The task is to find the biaxial strain in the (111) plane that gives LaTe (rock salt) a Fermi velocity of 6.7 ×10⁵ m/s, to within 0.1 ×10⁵ m/s. The runs use WC in Elk. Before these calculations, the crystal structures had been relaxed with PBEsol. Calculations are available only at the following settings: -4.5, -3, -1.5 and 0 %.

The search begins at 0 %, with a result of 6.4 ×10⁵ m/s. The opening run took the outermost setting and fell short of the target. This leaves a single direction open. Moving to -1.5 % gives 6.5 ×10⁵ m/s. The linear estimate from the last two runs is about -4.5 %. We take -4.5 %, the nearest setting available, and obtain 6.9 ×10⁵ m/s. Drawing a straight line through the last two results puts the target near -3.0 %. At the nearest setting, -3 %, the result is 6.7 ×10⁵ m/s. The search is complete, since the result now meets the target of 6.7 ×10⁵ m/s within the tolerance. It used four runs.